## How I found the pressure for a chosen band gap in WMo3Te3Se5 (P3m1)

I wanted to find the pressure at which WMo3Te3Se5 (P3m1) has a band gap of 0.719 eV, give or take 0.020 eV, and used HSE06@PBE in GPAW to get there. All geometries had been relaxed with rev-vdW-DF2 before I ran these calculations. My runs are limited to 0, 2, 4 and 8 GPa, with nothing in between.

At 0 GPa the first calculation gives 0.936 eV. With the first run placed at one end of the range of settings and its result too high, all remaining candidates lie on a single side. Among them, 4 GPa comes next, and it gives 0.717 eV. Since this is within the tolerance, I ended the search here.